Here the question is which of 9 crystals of space group C2 reaches a formation energy of -0.4056 eV/atom, within 0.0800 eV/atom. We answer it by calculating one candidate after another with PBEsol in Quantum ESPRESSO 7.5. Earlier calculations supply the volume per atom for all candidates, and the table below lists them.

```
candidate    volume per atom (Å³)
K2Hg3Pb2S8                 28.354
LaYNb2O8                   12.816
Ga3AsP2O12                 13.178
Si2GeSnO8                  15.209
Ga2In4As5N                 23.703
Hf2Si3Ge                   16.117
In5Sb2As3                  30.603
Sc2GeTe2Se2                25.514
V2MnNiO7                   11.668
```

The choice follows a trend from earlier results for crystals of space group C2: those with a larger volume per atom mostly have a higher formation energy.

1. We begin with LaYNb2O8 and obtain -3.2426 eV/atom.
2. Too low, so we pick a crystal with a larger volume per atom. The choice is In5Sb2As3, at 30.603 Å³, which gives -0.1402 eV/atom.
3. A linear estimate calls for a volume per atom of about 29.081 Å³. The nearest candidate still untried is K2Hg3Pb2S8, at 28.354 Å³, and its result is -0.3931 eV/atom.

This crystal fits the target of -0.4056 eV/atom, and the search concludes after three runs in total.